## La2CuPdSb4 (P-4m2): adjusting the biaxial strain in the (001) plane to obtain a set density

The aim of this part was to find the biaxial strain in the (001) plane at which the density of La2CuPdSb4 (P-4m2) reached 7.78 g/cm³, within 0.02 g/cm³. To answer this, calculations were run with PET-MAD-S 1.6 in UPET 0.3.1. For this question, the available settings were -3, -1.5, 0, +1.5 and +3 %, and each run used one of these values.

The search began at 0 %, with a result of 7.67 g/cm³. At this point the value was too low. From physics, stretching a crystal usually lowers its density. Following this, -3 % was run next and gave 7.85 g/cm³. A linear estimate based on the last two runs gave about -1.8 %. The run at the nearest available setting, -1.5 %, gave 7.77 g/cm³. Since this lay within the tolerance, no further runs were needed, and three runs had been made in total.